The question is which volume per atom gives AgCl (CsCl type) a pressure of −6.5 GPa, to within 0.2 GPa. I answered it with PBEsol calculations in the unnamed plane-wave code. Runs are only available at 17.004, 17.497, 17.989, 18.482, 19.961, 20.247, 21.057 and 21.461 Å³.

At 19.961 Å³ the result is −4.0 GPa.

Since a smaller volume means a higher pressure and the value so far is too high, 21.461 Å³ is the next setting to try. It gives −6.4 GPa. That is close enough, so the search stops after two runs.